Calculations with PBEsol in SIESTA 5.4.2 were used to find the biaxial strain in the (001) plane that brought the density of Cu2ZnSnS4 (I-4) to 4.634 g/cm³, within 0.005 g/cm³. Runs were possible only at -1.6, -0.8, 0, +0.8 and +1.6 %.

First run at -0.8 %: 4.683 g/cm³.

Result too high. Because stretching a crystal usually lowers its density, the search moved to +0.8 %, which returned 4.634 g/cm³.

That met the target within the tolerance. The search was closed after two runs.